Among 14 crystals of space group P-6m2, one with a volume per atom of 32.1 Å³, within 0.9 Å³, is sought. The volume per atom is calculated for one candidate at a time at the PBE level with VASP.

The following table gives the mean atomic mass of each candidate, which is known in advance.

| candidate | mean atomic mass (u) |
|---|---|
| ZrTi3N4 | 36.4 |
| Be3Te2S | 52.4 |
| Mg7Se | 31.1 |
| ZnSe | 72.2 |
| In2SbN3 | 65.6 |
| SiB5 | 13.7 |
| Mg2Si3N | 24.5 |
| Te | 127.6 |
| TiAs3Te | 80.0 |
| B3Sb2P | 51.2 |
| Zr3GeTe4 | 107.1 |
| Cd2SnO3 | 65.3 |
| Nb3C2 | 60.5 |
| Nb2SnSe | 95.9 |

For crystals of space group P-6m2, it is known from earlier results that the volume per atom is mostly larger where the mean atomic mass is higher. This relation is applied when candidates are chosen.

A value of 18.1 Å³ is obtained for In2SbN3, the first candidate. The result lies below the target, and the next candidate is therefore Te, whose mean atomic mass is higher at 127.6 u. A value of 32.0 Å³ is obtained. The target of 32.1 Å³ is thus met by this crystal, and no further candidates were examined.